We search 8 films with (100) faces for a net spin moment per atom of 1.290 μB within 0.090 μB, running r2SCAN in VASP for one candidate after another. All calculations start from structures relaxed with PBEsol. Known values of density of states near the Fermi level from earlier calculations are collected here for all candidates.

```
candidate        crystal structure                    film  DOS within 0.2 eV of the Fermi level (states/eV per atom)
Mn2Fe2Co(100)                 C2/m                  11.5 Å                                                       0.82
Sc2InFeNi(100)                   –  7 Å, Fe at the surface                                                       0.75
Co3IrRu2(100)                    –  9 Å, Ir at the surface                                                       1.05
CoNi6(100)                    C2/m                  14.9 Å                                                       1.09
NiCu2(100)                    Immm                   3.7 Å                                                       0.51
VAl3(100)                   I4/mmm                   7.5 Å                                                       0.46
MnFe6(100)                    C2/m                   4.4 Å                                                       0.97
MnAl2FeGe2(100)                  –  8 Å, Fe at the surface                                                       0.46
```

Earlier results for films with (100) faces show that those with a higher density of states near the Fermi level mostly have a larger net spin moment per atom. This guides the choice of the next candidate.

For NiCu2(100), the first candidate, the calculated net spin moment per atom is 0.205 μB. That is too low, so a crystal with a higher density of states near the Fermi level comes next: Sc2InFeNi(100), with a density of states near the Fermi level of 0.75 states/eV per atom. It gives 0.359 μB. Below the target, so the search turns to a higher density of states near the Fermi level. MnFe6(100), at 0.97 states/eV per atom, yields 2.760 μB. A straight line through the two latest results suggests a density of states near the Fermi level of about 0.84 states/eV per atom. The next run is for Mn2Fe2Co(100), at 0.82 states/eV per atom, and gives 2.396 μB. The search ends here without a match. The results so far and the search rule put the wanted crystal at a density of states near the Fermi level between 0.75 states/eV per atom and 0.82 states/eV per atom, but none of the untried candidates falls in that range. The closest result was that of Sc2InFeNi(100), at 0.359 μB.